Which of 8 crystals of three elements has a maximum zone-centre phonon frequency without LO shift of 204.5 cm⁻¹, within 20.0 cm⁻¹? Candidates are calculated one after another with PET-OMat-S, run in UPET. Values of volume per atom from earlier calculations are given for each candidate in the table below.

```
candidate         volume per atom (Å³)
Sc7GaN8 (R-3m)                  11.314
InCuSn2 (P-3m1)                 24.457
W4MoN5 (P-6m2)                  10.327
Ta3VB4 (Pm)                     10.877
ZnHgSe2 (P6_3mc)                27.085
Ta4Al3Ru (Im-3m)                16.580
CuAu2Sn3 (Cm)                   22.396
CuAuSn8 (C222)                  25.568
```

Previous results for crystals of three elements indicate that a larger volume per atom mostly comes with a lower maximum zone-centre phonon frequency without LO shift. Candidates were chosen with this in mind.

1. First candidate: CuAuSn8. Result: 150.1 cm⁻¹.
2. To bring the result up, InCuSn2 is calculated next, with a smaller volume per atom of 24.457 Å³. It gives 153.9 cm⁻¹.
3. Below target, so the next candidate has a smaller volume per atom: CuAu2Sn3 at 22.396 Å³, giving 205.7 cm⁻¹.

With 205.7 cm⁻¹, CuAu2Sn3 meets the target. This took three runs.